Finding a chosen maximum zone-centre phonon frequency without LO shift among crystals of four elements

Target: a maximum zone-centre phonon frequency without LO shift of 272.47 cm⁻¹, within 30.00 cm⁻¹, for one of 16 crystals of four elements. Calculations are done one at a time with MACE-MPA-0 in MACE.

Earlier calculations give the mean nearest-neighbour distance of each candidate:

| candidate | mean nearest-neighbour distance (Å) |
|---|---|
| BaRu2PbO6 (Imm2) | 2.142 |
| GePbB2O6 (R-3) | 1.559 |
| Na2SrSnO4 (P-6m2) | 2.191 |
| Gd2AlGaO6 (R3) | 2.015 |
| Ba2NbBiO6 (Pmm2) | 2.157 |
| ZrHfCN (Pmn2_1) | 2.293 |
| Ca2ZrSnO6 (Amm2) | 2.077 |
| MgPbSeS (P3m1) | 2.615 |
| MnCoNi2B2 (Fmm2) | 2.125 |
| CuAuHgI4 (P222) | 2.700 |
| NbCrW2C4 (Pmm2) | 2.156 |
| AlGaInSb3 (P3m1) | 2.711 |
| Ba2MnCrO6 (P4/mmm) | 2.114 |
| KHf2BiO6 (Amm2) | 2.147 |
| CaLa2HfZn4 (R-3m) | 3.023 |
| Sr2ScTaO6 (Amm2) | 2.125 |

Choice of candidate uses a trend from earlier results: among crystals of four elements, those with a larger mean nearest-neighbour distance mostly have a lower maximum zone-centre phonon frequency without LO shift.

1. The first calculation, for Ca2ZrSnO6, gives 724.68 cm⁻¹.
2. Since the value is too high, a crystal with a larger mean nearest-neighbour distance is chosen next. This is CuAuHgI4, with 2.700 Å, and it gives 118.91 cm⁻¹.
3. On a linear estimate, the required mean nearest-neighbour distance is about 2.542 Å. The nearest remaining crystal, MgPbSeS with 2.615 Å, gives 301.07 cm⁻¹.

Close enough to 272.47 cm⁻¹, so this crystal is the answer. Stopped after three runs.